### Tuning the density of Co4Si3Ge (R3) through the biaxial strain in the (0001) plane

We vary the biaxial strain in the (0001) plane for Co4Si3Ge (R3). The goal is a density of 7.06 g/cm³, within 0.01 g/cm³. The calculations use PBE in GPAW 26.7.0. The calculations can be done only at -1.5, -0.75, 0, +0.75 and +1.5 %.

A first run at 0 % gives 7.19 g/cm³. The result so far is too high. We know that stretching a crystal usually lowers its density. So the next run uses +1.5 %. It gives 7.06 g/cm³. The tolerance is met. The search took two runs in total.